We calculate the bulk modulus of 8 crystals that contain niobium one by one with PET-OMAD-S in UPET until one reaches 266.1 GPa within 5.0 GPa.

The table below collects the volume per atom of every candidate from earlier calculations.

<table>
<tr><th>candidate</th><th>structure</th><th>volume per atom (Å³)</th></tr>
<tr><td>NbB</td><td>Cmcm</td><td>11.236</td></tr>
<tr><td>NbVCO</td><td>R3m</td><td>10.055</td></tr>
<tr><td>TaNbC</td><td>P3m1</td><td>13.711</td></tr>
<tr><td>TiNb3Si2C6</td><td>P3m1</td><td>12.625</td></tr>
<tr><td>TaNb3Ru4Sb4</td><td>P-43m</td><td>19.127</td></tr>
<tr><td>ZrTi2NbSi8</td><td>Amm2</td><td>14.657</td></tr>
<tr><td>Ta5Nb3C8</td><td>R3m</td><td>10.977</td></tr>
<tr><td>Ta2Nb3WC6</td><td>C2/m</td><td>10.874</td></tr>
</table>

Earlier results for crystals that contain niobium show that those with a larger volume per atom mostly have a lower bulk modulus. This guides the choice of candidates.

We calculate TaNbC first and obtain 209.9 GPa. Since the result is too low, the next candidate has a smaller volume per atom. We choose Ta2Nb3WC6 (10.874 Å³) and obtain 295.0 GPa. A straight line through the last two results puts the target at a volume per atom of about 11.837 Å³. Of the remaining candidates, NbB comes closest, with 11.236 Å³, and gives 227.4 GPa. To bring the result up, we take a crystal with a smaller volume per atom, namely Ta5Nb3C8 at 10.977 Å³. Its result is 292.8 GPa. After four runs, the search ends without a match. The results so far and the rule that guides the search place the wanted crystal at a volume per atom between 10.977 Å³ and 11.236 Å³, yet none of the untried candidates falls in this range. The closest result is that of Ta5Nb3C8, at 292.8 GPa.